The aim is to find the thickness of a hydrogen-capped film with (110) faces at which Si (diamond) has an ionisation energy of 4.732 eV, to within 0.010 eV. Calculations use PBE in SIESTA. Runs are possible only at 3.9, 7.7, 11.6 and 15.5 Å.

At 15.5 Å, the first run gives 4.690 eV. The first run was at an end of the available range, and the result came out too low. This leaves settings on one side only. The next choice is 7.7 Å, which gives 4.818 eV. The results at 7.7 Å and 15.5 Å bracket the target. We run at 11.6 Å and get 4.726 eV. This lies within the tolerance. The search stops here, after three runs.